# Screening crystals of the Cu3Au type by maximum atomic orbital moment

This part records a search among 9 crystals of the Cu3Au type for a maximum atomic orbital moment of 0.07 μB, within 0.01 μB. Each candidate was calculated on its own with r2SCAN+SOC in VASP. All structures come from an earlier relaxation with r2SCAN, and I used them as they were. Earlier calculations give the maximum atomic spin moment for all candidates. I list them below.

```
candidate  max. spin moment of an atom (μB)
Mn3Ge                                   3.2
FeNi3                                   3.2
Fe3Pt                                   3.1
NiPt3                                   1.0
CoAg3                                   2.0
Fe3As                                   2.9
Ni3Pt                                   0.8
Mn3Sn                                   3.7
CrRh3                                   2.9
```

Among crystals of the Cu3Au type, the earlier calculations mostly pair a larger maximum atomic spin moment with a smaller maximum atomic orbital moment. I applied this rule only to crystals of the Cu3Au type when choosing the next candidate. The first candidate was FeNi3. Its maximum atomic orbital moment came out as 0.05 μB. That is too low, so I moved to a crystal with a smaller maximum atomic spin moment: Fe3As, at 2.9 μB. It gave 0.05 μB. Since the result was too low, the next candidate needed a smaller maximum atomic spin moment. I chose CoAg3, with 2.0 μB, and got 0.07 μB. This crystal is the one I was looking for, so the search ends here.